Aim: find among 12 crystals of space group P1 one whose band gap is 0.79 eV, within 0.07 eV. Candidates are run one by one with r2SCAN in the unnamed code. The table below gives the formation energy of every candidate, taken from earlier calculations.

| candidate | formation energy (eV/atom) |
|---|---|
| Al4Ga4SiGe3O20 | -2.47 |
| Mg4Se3S5 | -0.95 |
| TiVP4O14 | -2.55 |
| CaCuAuSn2 | -0.41 |
| AlGaCu2SeS3 | -0.81 |
| Cd2SiGeAs3P | -0.19 |
| AlInCu2SeS3 | -0.77 |
| AlTlCu2SeS3 | -0.61 |
| PdPt3Te7Se | -0.27 |
| PtSi3P2 | -0.46 |
| ScAlCu2SeS3 | -1.12 |
| Ba4Se3S5 | -1.66 |

For crystals of space group P1, earlier data show a smaller band gap mostly accompanying a higher formation energy. That trend informs which candidate comes next.

First up is CaCuAuSn2, which gives 0.00 eV.

As the result is below the target, the next candidate should have a lower formation energy. Mg4Se3S5, at -0.95 eV/atom, comes out at 0.76 eV.

That matches the target of 0.79 eV. Search closed after two runs.